Search over strain along [110] under uniaxial stress for a target density in MnFePt6 (P4/mmm)

At which strain along [110] under uniaxial stress does the density of MnFePt6 (P4/mmm) come to 17.900 g/cm³, within 0.005 g/cm³? Calculations with r2SCAN in VASP 6.6.1 are used to answer this. Runs are possible at 0, +0.5, +1 and +1.5 % only, so the answer has to be one of these settings.

With the setting at +1.5 %, the first result is 17.808 g/cm³. The value so far is too low. Since stretching a crystal usually lowers its density, the next setting is +1 %, which gives 17.838 g/cm³. The last two runs, joined by a straight line, point to about -0.03 %. The run is made at 0 %, the nearest available setting, with a result of 17.903 g/cm³. That result lies close enough to 17.900 g/cm³, so no further run is needed.